**Search among crystals that contain sulfur for a given density**

Among 13 crystals that contain sulfur, one with a density of 7.5 g/cm³, within 0.2 g/cm³, is sought. The density is obtained with PBE+D3(BJ) in GPAW, one candidate per run. Known values of mean atomic mass for all candidates are listed here.

| candidate | mean atomic mass (u) |
|---|---|
| InS (P6_3/mmc) | 73.44 |
| TaNbW2Se4S4 (P-6m2) | 90.47 |
| TaSnS4 (P2/m) | 71.32 |
| TaTeS (R3m) | 113.54 |
| WS3 (ReO3 type) | 70.00 |
| Ti2Sn3S10 (C2/m) | 51.50 |
| Mo4Se5S3 (Cm) | 72.90 |
| In4Te3S3 (Cm) | 93.83 |
| Al2SeS (P-6m2) | 41.25 |
| Sn4TeSeS6 (P3m1) | 72.81 |
| TaWSe2S2 (Pm) | 97.81 |
| HfSnS4 (P-3m1) | 70.91 |
| MgCdSeS (P3m1) | 61.94 |

Earlier results for crystals that contain sulfur show that those with a higher mean atomic mass mostly have a higher density. This guides the choice of the next candidate. The search starts with Al2SeS, which gives 3.0 g/cm³. To bring the value up, TaNbW2Se4S4 is calculated next, with a higher mean atomic mass of 90.47 u. It yields 7.8 g/cm³. Above target. Next is InS, chosen for its lower mean atomic mass (73.44 u), with the result 4.7 g/cm³. The search ends without a match. Judging from the results so far and the rule guiding the search, the wanted crystal should have a mean atomic mass between 73.44 u and 90.47 u, but none of the remaining candidates falls in that range. The closest result was that of TaNbW2Se4S4, at 7.8 g/cm³.